My aim was to find the biaxial strain in the (100) plane for which the minimum direct gap of SiGeN2O (P2_1) comes to 3.4 eV with an accuracy of 0.1 eV. I did this with PBE in CP2K 2026.2. Only -0.75, 0, +0.75 and +1.5 % could be used as settings in my runs.

My first run, at 0 %, gave 3.7 eV. With the value too high and only one point so far, I needed a second run to see the trend. At +0.75 % I got 3.6 eV. That step was in the right direction, though not large enough, so I kept going to +1.5 %. There I got 3.4 eV. The result is within the tolerance, which ended the search after three runs.